**Target Young's modulus among crystals of four elements**

Goal: a Young's modulus of 188.09 GPa, within 6.00 GPa, among 12 crystals of four elements. One candidate per run, calculated with PET-OMat-S in UPET 0.3.1. Earlier calculations give the volume per atom of each candidate:

| candidate | volume per atom (Å³) |
|---|---|
| NiIrSiGe (Pm) | 14.3 |
| Zn4Be4SeS7 (P3m1) | 17.7 |
| Cu2PtWO6 (R-3) | 11.0 |
| GaCu2BiSe4 (I-4) | 25.4 |
| VCu3SeS3 (R3m) | 20.4 |
| Mg3Be3Cd2S8 (Cmm2) | 20.2 |
| CoRuSi2Ge2 (R-3m) | 15.1 |
| Zn3CdTe3S (Pm) | 28.6 |
| Ga2In3Sb3As2 (Imm2) | 31.1 |
| AlGa2InSb4 (Amm2) | 31.7 |
| CsRbSnCl6 (F-43m) | 33.2 |
| Al6CuPt3Rh2 (Cmmm) | 14.1 |

For crystals of four elements, the Young's modulus is mostly lower where the volume per atom is larger, according to earlier results. The next candidate is chosen on this basis.

1. Zn4Be4SeS7 comes first and gives 102.17 GPa.
2. This is too low, so the next candidate has a smaller volume per atom: Cu2PtWO6, with 11.0 Å³. It gives 187.02 GPa.

This crystal is the match, found after two runs.